This page records a search among 12 crystals that contain gallium for a shear modulus of 43 GPa, within 2 GPa. Each candidate is calculated in turn with PET-MAD-S 1.6 in UPET.

From earlier calculations, the following values of volume per atom are available for the candidates:

| candidate | structure | volume per atom (Å³) |
|---|---|---|
| Al3Ga2SbP4 | Cm | 21.95 |
| Al7Ga2As6P3 | Cm | 22.06 |
| Al3GaPN3 | P1 | 12.64 |
| Ga2CuPS2 | I-4m2 | 19.22 |
| AgGaS2 | I-42d | 21.55 |
| YSc4GaN6 | Cmmm | 11.68 |
| AlGa4In3As8 | P3m1 | 24.92 |
| ScAlGa2N4 | Pm | 11.85 |
| AlGa3Sb2N2 | Cm | 18.35 |
| Ga3InSb4 | P-4m2 | 30.39 |
| AlGa3In4Sb4As4 | R3m | 28.71 |
| AlGa2Sb2As | Imm2 | 26.88 |

For crystals that contain gallium, earlier results indicate that the shear modulus is mostly lower when the volume per atom is larger. This trend was applied when selecting candidates.

First, YSc4GaN6 is tried, giving 140 GPa.

With the result above the target, AlGa3In4Sb4As4 is calculated next, as its volume per atom of 28.71 Å³ is larger. This yields 27 GPa.

The linear estimate from the last two results is a volume per atom of about 26.30 Å³. The remaining candidate nearest to that is AlGa2Sb2As, at 26.88 Å³, and it gave 33 GPa.

Fitting a straight line to the last two results gives a volume per atom of about 23.83 Å³. So AlGa4In3As8 is next, at 24.92 Å³. Its result is 34 GPa.

The value lies below the target, and a candidate with a smaller volume per atom is taken: Al3Ga2SbP4 (21.95 Å³), which gives 42 GPa.

The target of 43 GPa is met within the tolerance, so this crystal is the one that was looked for.